For CaHBr (P4/nmm), the biaxial strain in the plane normal to [001] is sought at which the volume per atom equals 20.13 Å³ within a tolerance of 0.02 Å³. The calculations are done with r2SCAN in the unnamed code. A run may be performed at each of the settings -1.67, -1.36, -1.17 and 0 %, but at no other setting.

The search begins at 0 %, where the result is 20.18 Å³.

The current value is too high. It is known that stretching a crystal usually gives it more volume, so the search continues with −1.36 %, which yields 20.04 Å³.

The target falls between the values obtained at −1.36 % and at 0 %. A run at −1.17 %, between these settings, gives 20.06 Å³.

The search ends without a setting that reaches 20.13 Å³ within the tolerance. Between the neighbouring settings −1.17 % and 0 % the target is crossed, but neither result is close enough. Of the two, 0 % comes closest with 20.18 Å³. Interpolating linearly gives about −0.49 %.

The following table records each of the runs described above, in the order in which they were made.

```
strain (%),volume per atom (Å³)
0,20.18
-1.36,20.04
-1.17,20.06
```